### Search over strain along [001] under uniaxial stress for the transverse strain of NaFeO2 (C2/m)

Target: a transverse strain of 0.282 % for NaFeO2 (C2/m), within 0.030 %. Setting varied: strain along [001] under uniaxial stress. Method: PBEsol in VASP 6.6.1. The data set covers -2, -1, +1 and +2 % and no other settings.

We start at -1 %. This gives 0.189 %. Because a crystal that is stretched in one direction usually shrinks across it, a value that is too low calls for a move to -2 %. The run with -2 % gives 0.364 %. There is no setting within the tolerance. The target, 0.282 %, lies between the results for -2 % and -1 %. No other setting falls between these two. Of the two, -2 % is closer, with 0.364 %. A linear estimate for the target is about -1.5 %.